We have 14 crystals of space group Pm-3m that contain sulfur. We want one with a longitudinal speed of sound of 4.1 km/s, give or take 0.1 km/s. Each candidate is calculated separately with PBEsol in VASP. The next table shows one known value per candidate. It is the volume per atom, taken from earlier calculations.

```
candidate  volume per atom (Å³)
Na8SeS3                   23.52
Mg4TeS3                   19.68
BaSr3S4                   28.10
Ca4TeS3                   24.83
Mg4Se3S                   19.52
La4Se3S                   26.57
K8SeS3                    33.94
ScPb3S4                   23.83
S                         16.42
LaY3S4                    21.46
Ca4Te3S                   29.25
Mg3PbS4                   20.03
Ba4TeS3                   34.53
Sr4TeS3                   29.30
```

Here is a useful pattern from earlier results. Among crystals of space group Pm-3m that contain sulfur, the longitudinal speed of sound is mostly lower when the volume per atom is larger. This guides the search.

The first candidate is Mg4Se3S. Its longitudinal speed of sound comes out as 5.8 km/s.

The value lies above the target. The next candidate should have a larger volume per atom. Sr4TeS3 has 29.30 Å³, and it gives 4.6 km/s.

A linear estimate from the last two results places the target near a volume per atom of 33.38 Å³. The closest remaining candidate is K8SeS3, at 33.94 Å³, giving 4.0 km/s.

The result for K8SeS3 is 4.0 km/s. That lies within the tolerance. The search ends here.